Problem: at which biaxial strain in the (0001) plane does the Fermi velocity of PtSe2 (CdI2 type) reach 4.666 ×10⁵ m/s, within 0.010 ×10⁵ m/s? Calculations with LDA in FLEUR answer this. The crystal structures were relaxed beforehand with another method, PBE+D3(BJ). The setting must be one of -2, -1, 0 and +1 %, as no other runs are possible.

Starting at +1 %, the result is 4.716 ×10⁵ m/s.

Result of the first run: too high, at an extreme setting. That leaves the settings on one side only. Next: -1 %, which gives 4.579 ×10⁵ m/s.

From the last two runs, a linear estimate gives about +0.3 %. Of the settings available, 0 % is nearest: 4.660 ×10⁵ m/s.

Here the result meets the target of 4.666 ×10⁵ m/s within the tolerance, and the search is finished.

Listed below, in order of execution, are the runs described so far.

```
strain (%)  mean Fermi velocity (×10⁵ m/s)
1                                    4.716
-1                                   4.579
0                                    4.660
```